## Locating the target band gap in a screen of films with (001) faces that contain oxygen

This report tracks a search among 11 films with (001) faces that contain oxygen for a band gap of 4.30 eV within 0.20 eV, using LDA in SIESTA 5.4.2, one candidate per run.

For each candidate, the mean nearest-neighbour distance from earlier calculations is listed below.

| candidate | crystal structure | film | mean nearest-neighbour distance (Å) |
|---|---|---|---|
| NbInO4(001) | P2/c | 10.3 Å | 1.929 |
| SiO2(001) | rutile | 5.4 Å | 1.667 |
| CaSO4(001) | Cmcm | 14.0 Å | 1.621 |
| SrWO4(001) | I4_1/a | 5.9 Å | 1.897 |
| Sr2CrO4(001) | I4/mmm | 12.6 Å | 2.068 |
| VO2(001) | P4_2/mnm | 4.2 Å | 1.793 |
| ZrTiO4(001) | I4_1/a | 5.2 Å | 1.869 |
| Hf3Ta2O10(001) | – | 8 Å, Ta at the surface | 1.942 |
| IrO2(001) | rutile | 7.9 Å | 1.903 |
| SnO2(001) | rutile | 6.4 Å | 1.997 |
| Hf3Si2O10(001) | – | 8 Å, Si at the surface | 1.819 |

Earlier results for films with (001) faces that contain oxygen show that those with a larger mean nearest-neighbour distance mostly have a smaller band gap. This guides the choice.

We start with Hf3Ta2O10(001). Its band gap comes out as 0.32 eV.

The result is below the target, so the next candidate has a smaller mean nearest-neighbour distance. SiO2(001), at 1.667 Å, gives 4.33 eV.

The target of 4.30 eV is met, and the search ends with this crystal.